Target: a mean nearest-neighbour distance of 2.534 Å for HgSe (P3_221), within 0.001 Å. The setting varied is pressure, and each run uses r2SCAN+D3(BJ) in VASP. Runs can be performed only at 0, 0.5, 1 and 2 GPa.

A first run at 2 GPa yields 2.538 Å. The first run used a setting at one end of the available range, and its value was too high. Only settings on one side therefore remain, and the next is 1 GPa, which gives 2.534 Å. The search ends at 1 GPa: 2.534 Å, within tolerance, after two runs.